This search finds the strain along [100] under uniaxial stress that brings the density of Ag4SbAs (P4mm) to 8.458 g/cm³, with a tolerance of 0.005 g/cm³. All runs were done with PET-OMat-S in UPET. For this question, the choice is limited to -3, -1.5, 0, +1.5 and +3 %, since those are the only settings at which runs are possible.

We start at +1.5 %. This gives 8.489 g/cm³. The current value is too high, and stretching a crystal usually lowers its density. This points to +3 % as the next setting. The run gives 8.460 g/cm³. That meets the target within the tolerance, which ends the search after two runs.